This section searches 12 crystals that contain cadmium for one whose bulk modulus is 21 GPa, within 4 GPa. Each candidate is calculated separately with SevenNet-0+D3(BJ) in SevenNet.

The table below lists the mean nearest-neighbour distance of each candidate as obtained in earlier calculations.

| candidate | structure | mean nearest-neighbour distance (Å) |
|---|---|---|
| Be4CdSe5 | I-4m2 | 2.2673 |
| CdS | wurtzite | 2.5422 |
| In2CdO4 | spinel | 2.2059 |
| CdI2 | R-3m | 3.0029 |
| ZnCdHgTe3 | P3m1 | 2.7351 |
| MgZnCd4O6 | C2 | 2.0619 |
| ZnBeCdTe3 | P3m1 | 2.5623 |
| Mg2CdCl6 | P-31m | 2.5289 |
| MgIn4CdO8 | F-43m | 2.1434 |
| Cd2HgF6 | C2/c | 2.3584 |
| ZnCd2O3 | Cmc2_1 | 2.0610 |
| Cs2CdS2O6 | R-3m | 1.9085 |

Among crystals that contain cadmium, earlier calculations indicate that those with a larger mean nearest-neighbour distance generally have a lower bulk modulus, and the selection was made on this basis.

For the first candidate, Be4CdSe5, the bulk modulus comes out as 67 GPa.

Since the result is too high, ZnBeCdTe3 is chosen next for its larger mean nearest-neighbour distance of 2.5623 Å. Its calculated value is 47 GPa.

From the last two results, a linear estimate gives a mean nearest-neighbour distance of roughly 2.9458 Å. The nearest remaining candidate, CdI2, has 3.0029 Å and gives 18 GPa.

Its value lies within the tolerance, and it is thus the crystal sought.